### Search over share of Zn replaced by Cd for a target band gap of MgZn3O4 (Pm)

Task: find the share of Zn replaced by Cd at which MgZn3O4 (Pm) has a band gap of 0.967 eV ± 0.050 eV, using r2SCAN in VASP 6.6.1. No setting other than 0, 33.3, 66.7 and 100 % can be run.

A first calculation at 100 % yields 0.716 eV. The first run used an end setting of the range and its result was too low, so only settings on one side remain. The next is 66.7 %, which gives 0.943 eV. The result is close enough to 0.967 eV, and the search ends here.